This section searches for the share of Zn replaced by Hg at which ZnCd3S4 (Cm) has a lattice parameter b of 4.0976 Å, within 0.0050 Å. The runs use Stillinger-Weber in LAMMPS. Results are available for 0, 33.3, 66.7 and 100 %, and nowhere in between.

First, at 33.3 %: 4.0855 Å. Too low so far. A single point cannot tell which way the value moves, so another run is made at 0 %, giving 4.0598 Å.

The last step went the wrong way, so the next run is on the other side, at 66.7 %. It gives 4.1081 Å. Neither 33.3 % nor 66.7 % gives a result within the tolerance, even though these neighbouring settings enclose the target of 4.0976 Å. The better of the two is 66.7 %, at 4.1081 Å. A linear estimate between them puts the target at about 51 %.